For SiO2 (rutile) we set out to find the biaxial strain in the (001) plane at which its mean nearest-neighbour distance reaches 1.772 Å, within 0.001 Å, by calculation with PBE in CP2K. The calculations could only be carried out at -2, -1, 0, +1 and +2 %, so the answer has to be read from these settings.

The search opened with a run at 0 %, which gave 1.775 Å. That was higher than wanted, but one run could not show which way to go, so we probed at -2 % as well and found 1.779 Å. The direction turned out to be wrong, so the following run went the other way, to +1 %, where we found 1.772 Å. The result matches the target of 1.772 Å within the tolerance, and with three runs made the search was finished.

To close this part of the report, the table below sets out each run in the order in which it was made.

| strain (%) | mean nearest-neighbour distance (Å) |
|---|---|
| 0 | 1.775 |
| -2 | 1.779 |
| 1 | 1.772 |